The question is which of 11 films with (001) faces that contain carbon has a surface energy of 0.7 J/m², within 0.1 J/m². The surface energy is calculated for one candidate at a time with PBEsol in the unnamed plane-wave code. Earlier calculations already give the mean nearest-neighbour distance for every candidate. These values are collected in the following table.

| candidate | crystal structure | film | mean nearest-neighbour distance (Å) |
|---|---|---|---|
| Ta2VC3(001) | Immm | 9.2 Å | 2.11 |
| Si2C(001) | Fd-3m | 10.1 Å | 2.00 |
| Ti2CN(001) | Pmmn | 12.0 Å | 2.08 |
| HfTa2C3(001) | I4/mmm | 20.2 Å | 2.20 |
| WMoC(001) | P2_12_12 | 18.1 Å | 2.08 |
| LaC2(001) | I4/mmm | 9.8 Å | 1.71 |
| Ag2CO3(001) | P2_1/m | 14.8 Å | 1.57 |
| Hf2TiC3(001) | I4/mmm | 13.5 Å | 2.18 |
| Ta2NbC3(001) | Immm | 9.4 Å | 2.16 |
| TiC(001) | rock salt | 8.6 Å | 2.10 |
| CaC2(001) | I4/mmm | 6.3 Å | 1.67 |

Earlier results for films with (001) faces that contain carbon show that those with a larger mean nearest-neighbour distance mostly have a higher surface energy. This guides the choice of the next candidate.

1. I start with HfTa2C3(001), which gives 1.9 J/m².
2. Above target. The next choice is Si2C(001), with a smaller mean nearest-neighbour distance of 2.00 Å, giving 1.0 J/m².
3. Too high, so I pick LaC2(001), whose mean nearest-neighbour distance is smaller at 1.71 Å. Its result is 0.9 J/m².
4. That is too high, so the next candidate should have a smaller mean nearest-neighbour distance: CaC2(001), with 1.67 Å. It gives 0.7 J/m².

So this is the crystal that fits the target of 0.7 J/m². The search ends after four runs.